The aim is the biaxial strain in the (001) plane at which TiMoTe4 (P4/mmm) has a density of 7.184 g/cm³, within 0.009 g/cm³. Runs with PBEsol in GPAW 26.7.0 are used to find it. The available settings are limited to -1.5, -0.75, 0, +0.75 and +1.5 %.

Starting at 0 % gives a value of 7.258 g/cm³.

It is known that stretching a crystal usually lowers its density. The value so far being too high, +0.75 % was chosen next and gave 7.224 g/cm³.

A linear estimate from the last two results puts the target near +1.63 %. The closest setting is +1.5 %, which gives 7.180 g/cm³.

The value is close enough to the target, so no further run is needed. The search took three runs.

The complete sequence of runs is given in the following table.

```
strain (%)  density (g/cm³)
0                     7.258
0.75                  7.224
1.5                   7.180
```